Finding the share of Ag replaced by Li that gives AlAgTe2 (P3m1) a target volume per atom

The task is to find the share of Ag replaced by Li at which AlAgTe2 (P3m1) has a volume per atom of 26.741 Å³, to within 0.030 Å³. The calculations use HSE06 in the unnamed code. We can only run the calculation at the following settings: 0, 33.3, 66.7 and 100 %.

We begin with 0 %, which gives 26.894 Å³.

The first run used a setting at one end of the range, and its value came out too high. That leaves only settings on one side, so the next run uses 33.3 %, which gives 26.756 Å³. That is within the tolerance, and the search ends here.